## Search over biaxial strain in the (10-10) plane for a chosen minimum direct gap in K3NaS2O8 (P-3m1)

Aim: find the biaxial strain in the (10-10) plane at which K3NaS2O8 (P-3m1) has a minimum direct gap of 6.311 eV, within 0.020 eV. Calculations with rSCAN in VASP 6.6.1. The structures used here were first relaxed with PBEsol. Settings that can be run are limited to -1.2, 0, +1.2 and +2.4 %.

Starting at +2.4 %, the result is 6.154 eV. The starting setting was the end of the available range, and its value was too low. The search can move in one direction only. Next: +1.2 %, giving 6.268 eV. Same direction, further: run at 0 %, giving 6.367 eV. Between 0 % and +1.2 % there is no further setting, and the target 6.311 eV lies between their results without either being within tolerance. Nearest result: 6.268 eV, from +1.2 %. Estimated crossing by straight line: about +0.7 %.